## Finding the biaxial strain in the (001) plane at which Si3Ge4Sn2C (Imm2) reaches a wanted mean nearest-neighbour distance

The task is to find the biaxial strain in the (001) plane that brings the mean nearest-neighbour distance of Si3Ge4Sn2C (Imm2) to 2.376 Å within 0.002 Å. I use r2SCAN in VASP for each run. Runs are only possible at -1, 0, +1 and +2 %.

Starting at -1 %, I get 2.350 Å. +1 % is the next setting I try, because the value is too low and stretching a crystal usually moves its atoms apart. It yields 2.371 Å.

The direction was right, the step too small, so I try +2 % further on, which gives 2.382 Å. No setting meets the tolerance. +1 % and +2 % are neighbours and bracket the target of 2.376 Å, yet both miss it. I take +1 % as the closest, with 2.371 Å, and note that linear interpolation puts the target at about +1.5 %.